I ran PBE in CP2K to find the strain along [100] under uniaxial stress at which Si4GeC3 (Cm) reaches a volume per atom of 12.57 Å³. The tolerance was 0.01 Å³. I can only run it at -4.5, -3, -1.5 and 0 %.

The first run, at 0 %, gives 12.84 Å³. Right now the value is too high. Since stretching a crystal usually gives it more volume, I moved to −3 %. The value there is 12.65 Å³. A linear estimate through the last two runs points to about −4.3 %. −4.5 % is the nearest setting available, and it gives 12.57 Å³. This one is within the tolerance. The search is finished.